Target: a volume per atom of 12.16 Å³ for YSc4N5 (I4/mmm), within 0.01 Å³. The setting varied is strain along [001] under uniaxial stress, and each run uses PET-OMat-S in UPET 0.3.1. The choice of setting is confined to -1, -0.5, 0, +0.5 and +1 %.

A first run at 0 % yields 12.24 Å³. The value so far is too high. Since stretching a crystal usually gives it more volume, the next setting is -0.5 %, which gives 12.20 Å³.

The straight line through the two most recent runs meets the target at about -1.00 %. At -1 %, the nearest setting, the result is 12.16 Å³. This is within the tolerance, so the search ends.